Calculations with TASK in GPAW were performed for one candidate at a time, in order to identify among 12 crystals of three elements one whose band gap is 1.112 eV, within 0.200 eV. The crystal structures had previously been relaxed with r2SCAN.

The following table gives the known mean atomic mass of every candidate.

| candidate | structure | mean atomic mass (u) |
|---|---|---|
| CaCo2Se4 | spinel | 68 |
| CaCo2O4 | spinel | 32 |
| Ga4BiP3 | P-43m | 73 |
| ZrGeO4 | P4/nbm | 38 |
| MgHg3S4 | Pm | 94 |
| Al4SbP3 | Amm2 | 40 |
| ZrSeO | P4/nmm | 62 |
| Ag3AsO3 | R3c | 64 |
| CsCaF3 | cubic perovskite | 46 |
| MgSiO3 | Cm | 20 |
| GaAl3N4 | P-4m2 | 26 |
| SrCN2 | R-3m | 32 |

For crystals of three elements, earlier results indicate that the band gap is mostly smaller where the mean atomic mass is higher. This was taken into account when the candidates were chosen. First, Ga4BiP3 was calculated, yielding a band gap of 0.847 eV. Too low a result led to the choice of a crystal with a lower mean atomic mass, namely CaCo2Se4 (68 u), which yielded 1.169 eV. This crystal is thus the one that was looked for, and no further candidates were calculated.